The biaxial strain in the (001) plane that gives SiGe4Sn (Imm2) a chosen strain normal to the plane

The target is a strain normal to the plane of 2.1 % for SiGe4Sn (Imm2), within 0.2 %. The setting to vary is biaxial strain in the (001) plane. Each run uses SevenNet-l3i5 in SevenNet. The settings at which a calculation may be performed are restricted to -2, -1, +1 and +2 %.

The search begins at +1 %. There the value is -1.0 %.

So far the result was too low. It is known that a crystal that is stretched in a plane usually gets thinner across it. That pointed to -2 % as the next setting. The run gave 2.1 %.

This result is within the tolerance. In total the search used two runs.